Calculations with PBE in VASP 6.6.1 were used to find the biaxial strain in the (11-20) plane giving ZrCo2Si6 (P-3m1) an in-plane stress of 2.403 GPa, within 0.500 GPa. The set of settings was fixed in advance at -2, -1, +1 and +2 %, so runs could be made at these values only.

At +2 %, the first run gave 4.909 GPa. With the value so far too high, the search moved to the side indicated by the physics, because more stretching needs more tensile stress. The run at -1 % gave -2.682 GPa. A straight line through the last two runs reached the target at about +1.0 %. The nearest setting available, +1 %, gave 2.599 GPa. With this the target was reached within the tolerance. The search took three runs in total.